Looking through crystals of space group Pm that contain tin for the right maximum atomic spin moment

Among 10 crystals of space group Pm that contain tin, we are looking for a maximum atomic spin moment of 1.42 μB, within 0.10 μB, calculating one candidate after another with PBE in VASP.

Here is the volume per atom of every candidate, as found in earlier calculations.

\begin{tabular}{lr}
\hline
candidate & volume per atom (Å³) \\
\hline
Fe3Mo3GeSn & 14.8 \\
Ti18Fe5Sn4 & 16.8 \\
Co2Ag3PdSn2 & 16.8 \\
Mn3Ni3Sn2 & 14.2 \\
Hf18Co5SiSn3 & 19.7 \\
CoNi3Ag2Sn2 & 15.1 \\
Mn3Cu2AuSn2 & 15.9 \\
Mn4Co4Si3Sn & 12.9 \\
CoPt7GeSn3 & 16.8 \\
CoAg2Sn & 17.4 \\
\hline
\end{tabular}

Among crystals of space group Pm that contain tin, a larger volume per atom has mostly gone with a smaller maximum atomic spin moment in earlier results, so that is our guide here.

1. Our first calculation, for Co2Ag3PdSn2, gives 1.56 μB.
2. To bring the value down to the target, we chose a crystal with a larger volume per atom, namely CoAg2Sn at 17.4 Å³. The result is 1.48 μB.

This crystal meets the target of 1.42 μB, which completes the search.